Finding a given minimum direct gap within crystals that contain phosphorus

Among 13 crystals that contain phosphorus, one with a minimum direct gap of 0.216 eV, within 0.050 eV, is sought. Each candidate gets a separate PBE calculation in SIESTA 5.4.2. The crystal structures were relaxed beforehand with PBEsol. Each candidate's mean atomic mass is known in advance and listed below.

<table>
<tr><th>candidate</th><th>mean atomic mass (u)</th></tr>
<tr><td>AlGa7Sb2P6 (Pm)</td><td>59.0</td></tr>
<tr><td>Al6SbAsP4 (Cm)</td><td>40.2</td></tr>
<tr><td>B4PN3 (Pmm2)</td><td>14.5</td></tr>
<tr><td>Al2In3P5 (R3m)</td><td>55.3</td></tr>
<tr><td>SrIn2P2 (P6_3/mmc)</td><td>75.8</td></tr>
<tr><td>In3P2N (Cmc2_1)</td><td>70.1</td></tr>
<tr><td>Al8AsP7 (Cm)</td><td>31.7</td></tr>
<tr><td>In2AsP (P3m1)</td><td>83.9</td></tr>
<tr><td>InP (zinc blende)</td><td>72.9</td></tr>
<tr><td>AlGaSbP (R3m)</td><td>62.4</td></tr>
<tr><td>In2PO5 (P-1)</td><td>42.6</td></tr>
<tr><td>Ga6SbAsP4 (Cm)</td><td>61.6</td></tr>
<tr><td>B2PN (R3m)</td><td>16.7</td></tr>
</table>

Among crystals that contain phosphorus, earlier results link a higher mean atomic mass to a smaller minimum direct gap in most cases. The search uses this. First calculated is In2PO5: 2.503 eV. Too high, so the search moves to a higher mean atomic mass and takes In2AsP (83.9 u), which yields 0.234 eV. The search ends here. This crystal meets the target of 0.216 eV.